A Young's modulus of 34.3 GPa, within 3.0 GPa, is sought among 11 crystals that contain cadmium. Candidates are calculated one after another with SevenNet-0 in SevenNet.

The table lists the candidates with their mean nearest-neighbour distance. The values come from earlier calculations.

| candidate | structure | mean nearest-neighbour distance (Å) |
|---|---|---|
| Mn3CdTe4 | P-3m1 | 2.8922 |
| MgZnCdO3 | Cm | 2.0327 |
| CdPb5Se6 | C2/m | 2.9759 |
| ZnCd2HgS4 | P3m1 | 2.4979 |
| Cd4Se3S | P-43m | 2.6261 |
| Mn6GaCdC2 | P4/mmm | 2.0924 |
| Cd6SeS5 | P3m1 | 2.5814 |
| CdSe | wurtzite | 2.6892 |
| MgCdNF | P3m1 | 2.0691 |
| SrCaCdPt2 | Imm2 | 2.8739 |
| Cd2AsBr | P3m1 | 2.6690 |

Among crystals that contain cadmium, a larger mean nearest-neighbour distance mostly goes with a lower Young's modulus, according to earlier results. The search made use of this.

The first calculation, for Mn6GaCdC2, gives 101.4 GPa. The result is too high. The next crystal, Mn3CdTe4, has a larger mean nearest-neighbour distance of 2.8922 Å. It yields 21.7 GPa. A linear estimate from the last two results gives a mean nearest-neighbour distance of about 2.7658 Å. The closest remaining crystal is CdSe, at 2.6892 Å. Its result is 33.9 GPa. This is the crystal that was looked for. No further crystals were checked.